## Tuning the effective hole mass of HfSi2GeO8 (Pmmm) through the strain along [100] under uniaxial stress

We search for the strain along [100] under uniaxial stress that gives HfSi2GeO8 (Pmmm) an effective hole mass of 1.76 mₑ within 0.01 mₑ. The effective hole mass is calculated with PBE in SIESTA. Only the settings 0, +1.2, +2.4 and +3.6 % are available for calculation.

A first calculation at 0 % gives 1.80 mₑ.

At the starting setting, which lies at one end of the range, the value came out too high. All remaining candidates lie on one side of this setting. Of these, +2.4 % was run next. Its result is 1.70 mₑ.

The last two runs, joined by a straight line, point to about +1.0 %. The closest available setting, +1.2 %, gives 1.73 mₑ.

The search ends without a setting that meets the tolerance. The two neighbouring settings 0 % and +1.2 % bracket the target of 1.76 mₑ. Their results both lie outside the tolerance. The closest result is 1.73 mₑ, obtained with +1.2 %. Interpolating linearly between them gives about +0.7 %.